### Searching crystals that contain germanium for a wanted formation energy

There are 11 crystals that contain germanium to choose from. We look for one with a formation energy of -1.40 eV/atom, within 0.10 eV/atom. The formation energy is calculated with SevenNet-0 in SevenNet, one candidate at a time.

The following table gives the known mean atomic mass of every candidate.

<table>
<tr><th>candidate</th><th>structure</th><th>mean atomic mass (u)</th></tr>
<tr><td>ZrHfTiGeO8</td><td>P2</td><td>43</td></tr>
<tr><td>Si3Ge4Pb</td><td>Amm2</td><td>73</td></tr>
<tr><td>CsRbGe2Br6</td><td>P4/mmm</td><td>84</td></tr>
<tr><td>Ti4NiPt3Ge4</td><td>P-43m</td><td>94</td></tr>
<tr><td>Zr4ZnGeC2</td><td>P-6m2</td><td>66</td></tr>
<tr><td>Mn2Al2SiGe</td><td>P4mm</td><td>44</td></tr>
<tr><td>Li2Al2SiGe3O12</td><td>P1</td><td>25</td></tr>
<tr><td>Na8GeSnO6</td><td>P1</td><td>29</td></tr>
<tr><td>Si3GeN4O2</td><td>P1</td><td>24</td></tr>
<tr><td>V3Ge</td><td>Pm-3n</td><td>56</td></tr>
<tr><td>SnGeSiC</td><td>Cm</td><td>58</td></tr>
</table>

The choice is guided by earlier results for crystals that contain germanium. In those, the mean atomic mass and the formation energy mostly increase together. A higher mean atomic mass therefore points to a higher formation energy.

The first candidate is Li2Al2SiGe3O12. Its formation energy comes out as -2.29 eV/atom. We are below the target. Next is Mn2Al2SiGe, with a higher mean atomic mass of 44 u. Its result is -0.29 eV/atom. A linear estimate from the last two results points to a mean atomic mass near 33 u. The closest remaining candidate is Na8GeSnO6 (29 u). The result is -1.45 eV/atom. The tolerance is met. We have found the crystal we were looking for.